We want a crystal among 13 crystals that contain zinc whose volume per atom is 12.21 Å³ to within 0.50 Å³. Each candidate is calculated separately with PET-OMAD-S+D3(BJ) in UPET.

The mean atomic mass of each candidate is already known:

\begin{tabular}{lrr}
\hline
candidate & structure & mean atomic mass (u) \\
\hline
MgZn7O8 & Cm & 38 \\
Mg3ZnO4 & Pmmm & 25 \\
Mg3ZnO4 & Cmmm & 25 \\
Zn6Te2Se3S & C2 & 76 \\
InGaZnO4 & R3m & 45 \\
Mg2ZnCdSe4 & P3m1 & 68 \\
Zn3Bi2S2Cl8 & C2/m & 64 \\
MgZn5Al4N8 & C2 & 32 \\
ZnAl2O4 & spinel & 26 \\
Zn3CdSn2O8 & Pm & 48 \\
ZnHgS2 & P3m1 & 83 \\
ZnBeS2 & Pmc2\_1 & 35 \\
ZnCdC2O6 & R-3 & 30 \\
\hline
\end{tabular}

In earlier results on crystals that contain zinc, the volume per atom was mostly larger for those with a higher mean atomic mass. This trend guides the choice.

We begin with InGaZnO4. Its volume per atom comes out as 11.52 Å³. This is too low, so the next candidate has a higher mean atomic mass: Zn3CdSn2O8, at 48 u. It gives 11.77 Å³. With this result, the crystal fits the target of 12.21 Å³, and no further candidates are needed. The search took two runs.